In this example we ask which of 10 crystals of space group P-43m has a band gap of 3.95 eV, within 0.20 eV. The band gap is calculated for one candidate at a time, using PBE in Quantum ESPRESSO 7.5.

For every candidate the mean atomic mass is already known, as listed in the following table.

```json
[
  {"candidate": "Zn4S3O", "mean atomic mass (u)": 46.71},
  {"candidate": "Si3Ge4Sn", "mean atomic mass (u)": 61.69},
  {"candidate": "Zn3Cu3P4", "mean atomic mass (u)": 51.07},
  {"candidate": "Hf3SnO8", "mean atomic mass (u)": 65.18},
  {"candidate": "Mg3Cu3Bi4", "mean atomic mass (u)": 109.95},
  {"candidate": "Zn3CdO4", "mean atomic mass (u)": 46.57},
  {"candidate": "GaAl3N4", "mean atomic mass (u)": 25.84},
  {"candidate": "Zn3Cd3P4", "mean atomic mass (u)": 65.73},
  {"candidate": "KLi7O4", "mean atomic mass (u)": 12.64},
  {"candidate": "TiInF4", "mean atomic mass (u)": 39.78}
]
```

It helps to know a trend seen in earlier results for crystals of space group P-43m: a higher mean atomic mass usually comes with a smaller band gap. We rely on this trend when picking candidates.

A first calculation is made for GaAl3N4. The result is 3.32 eV.

The result lies below the target. We therefore turn to KLi7O4, which has a lower mean atomic mass of 12.64 u, and obtain 3.89 eV.

This crystal meets the target within the tolerance, which concludes the search.